A survey of crystals that contain germanium for a target c-axis lattice thermal conductivity at 300 K

To identify, among 10 crystals that contain germanium, a crystal with a c-axis lattice thermal conductivity at 300 K of 42.22 W/(m K) to within 2.00 W/(m K), PET-MAD-S 1.6 calculations in UPET are carried out for one candidate after another. From earlier work, the transverse speed of sound is available for each of the candidates, and is collected in the following table.

| candidate | transverse speed of sound (km/s) |
|---|---|
| ZnGeN2 (R-3m) | 3.8 |
| Si5Ge (P3m1) | 4.3 |
| Si3Ge3N8 (R-3m) | 6.3 |
| Si11Ge (P3m1) | 4.6 |
| CuGeAsTe (R3m) | 2.1 |
| SiGe5N8 (R-3m) | 5.4 |
| ZrHfGe2O8 (I-4) | 3.7 |
| MgGeN2 (R-3m) | 5.3 |
| MgGeN2 (P3m1) | 4.4 |
| CuGeAsSe (R3m) | 2.4 |

Which candidate to try is decided with reference to crystals that contain germanium, for which earlier work shows that a higher transverse speed of sound is mostly accompanied by a higher c-axis lattice thermal conductivity at 300 K.

For Si3Ge3N8, the first crystal calculated, the c-axis lattice thermal conductivity at 300 K is 52.81 W/(m K). This is too high, so a crystal with a lower transverse speed of sound is taken next: SiGe5N8, whose transverse speed of sound is 5.4 km/s. It gives 50.07 W/(m K). Of the candidates not yet calculated, CuGeAsSe, with a transverse speed of sound of 2.4 km/s, lies nearest to the linear estimate of 2.8 km/s. It gives 9.40 W/(m K). On a linear estimate from the last two results, the target corresponds to a transverse speed of sound of roughly 4.8 km/s. The closest remaining candidate is Si11Ge, at 4.6 km/s, which yields 43.56 W/(m K). The target of 42.22 W/(m K) is matched to within the tolerance, and the search among the crystals stops here.